Exercise: finding a wanted density among crystals of four elements

Problem: which of 11 crystals of four elements has a density of 4.605 g/cm³, within 0.200 g/cm³? We calculate the density one candidate at a time, with PBEsol in Quantum ESPRESSO.

The following table lists the mean atomic mass of each candidate, which is known beforehand.

\begin{tabular}{lrr}
\hline
candidate & structure & mean atomic mass (u) \\
\hline
YSc2InN4 & I4/mmm & 44 \\
BaSrTi2O6 & I4mm & 42 \\
NbMo2CN2 & P-6m2 & 54 \\
SrAl2SnO6 & R32 & 36 \\
CdCu2SnS4 & I-42m & 61 \\
TiTaPb2O6 & I4/m & 74 \\
YScAl2N4 & Pmmm & 30 \\
Ti2Mo2Si5Ge3 & Amm2 & 54 \\
Si2GePb2C3 & Fmm2 & 72 \\
Sr3VPO8 & R3m & 36 \\
NaLiTa2Se6 & R32 & 87 \\
\hline
\end{tabular}

Earlier results give us a guide for crystals of four elements. The mean atomic mass and the density mostly rise together in them. So a higher mean atomic mass points to a higher density. Step 1: calculate YSc2InN4. The result is 5.869 g/cm³. The last result lies above the target. We pick YScAl2N4, since its mean atomic mass of 30 u is lower. Its result is 4.640 g/cm³. That is close enough to 4.605 g/cm³. This crystal is our answer.